**A target substitution energy among gallium-doped crystals**

Calculations with MACE-MPA-0, run in MACE, are used here to find which of 11 gallium-doped crystals has a substitution energy of 0.93 eV, within a tolerance of 0.04 eV, testing one candidate at a time. Previous calculations have established the change in volume per atom of every candidate. These values are collected in the following table.

| candidate | crystal structure | defect | change in volume (%) |
|---|---|---|---|
| Si3Ge5Sn2 | R3m | Ga-doped, cell of 30 atoms | 0.5 |
| SiGeO4 | P2_12_12 | Ga-doped, cell of 24 atoms | 1.0 |
| Zn3Hg3Te2Se3S | P31m | Ga-doped, cell of 36 atoms | 0.6 |
| Cd4TeS3 | R-3m | Ga-doped, cell of 32 atoms | -0.3 |
| SiGe6 | Cm | Ga-doped, cell of 28 atoms | 0.0 |
| Zn4BeTe4Se | R3m | Ga-doped, cell of 30 atoms | -0.6 |
| CaZnC2O6 | R-3 | Ga-doped, cell of 40 atoms | 3.9 |
| AlCo | CsCl type | Ga-doped, cell of 32 atoms | 0.2 |
| Si7Ge | R3 | Ga-doped, cell of 32 atoms | 0.1 |
| YAl3 | P6_3/mmc | Ga-doped, cell of 24 atoms | -0.1 |
| Ge7Sn | Cm | Ga-doped, cell of 32 atoms | -1.4 |

Among gallium-doped crystals, a larger change in volume per atom has mostly gone together with a higher substitution energy in earlier results, and the search makes use of this.

The calculation for Ga-doped SiGe6, the first candidate, gives 0.14 eV.

The last result lies below the target, which calls for a larger change in volume per atom. The candidate Ga-doped SiGeO4, at 1.0 %, yields 0.54 eV.

The result is below the target. Turning to a crystal with a larger change in volume per atom, we pick Ga-doped CaZnC2O6 (3.9 %) and get 1.82 eV.

So the search ends without finding the crystal it was looking for. Taken together, the earlier results and the search rule narrow the change in volume per atom down to between 1.0 % and 3.9 %, a window that none of the remaining candidates enters. The nearest approach to the target of 0.93 eV was made by Ga-doped SiGeO4, with 0.54 eV.